A density of 1.9 g/cm³, within 0.1 g/cm³, is looked for among 9 crystals of the CdI2 type that contain silicon. Candidates are calculated singly with MACE-MPA-0 in MACE 0.3.16.

Already available for all candidates is the mean atomic mass, as listed below.

| candidate | mean atomic mass (u) |
|---|---|
| SrSi2 | 48 |
| GaSi2 | 42 |
| BaSi2 | 64 |
| NiSi2 | 38 |
| Ta2Si | 130 |
| CaSi2 | 32 |
| Al2Si | 27 |
| MgSi2 | 27 |
| LiSi2 | 21 |

The candidates were chosen with the help of a trend seen in earlier results for crystals of the CdI2 type that contain silicon: where the mean atomic mass is higher, the density is mostly higher as well. The search is started with Ta2Si. Its density is found to be 12.8 g/cm³. The value lies above the target, and a candidate with a lower mean atomic mass is taken: LiSi2 (21 u), which gives 1.9 g/cm³. The target of 1.9 g/cm³ is met within the tolerance, so this crystal is the one that was looked for.